Finding the strain along [010] under uniaxial stress that gives Si2Ge3SnN8 (Pm) a desired uniaxial stress

The question addressed here is at which strain along [010] under uniaxial stress the uniaxial stress of Si2Ge3SnN8 (Pm) reaches 4.650 GPa, within 0.600 GPa, and it is answered by PBEsol calculations in VASP. Calculations are available only at -1.6, -0.8, +0.8 and +1.6 %, so the answer can be given only in terms of these settings.

The first run, at −0.8 %, gives −3.023 GPa.

The present value is too low. Given that more stretching needs more tensile stress, the appropriate step is towards +1.6 %, and the run at that setting returned 5.652 GPa.

Because the results at −0.8 % and +1.6 % lie on either side of the target, +0.8 %, a setting between the two, is chosen next, and it gives 2.886 GPa.

At this point the search stops without success. The results for +0.8 % and +1.6 % enclose the target of 4.650 GPa, yet these neighbouring settings both miss the tolerance. Of the two, +1.6 % comes closest with 5.652 GPa, and a linear estimate between them puts the target at approximately +1.31 %.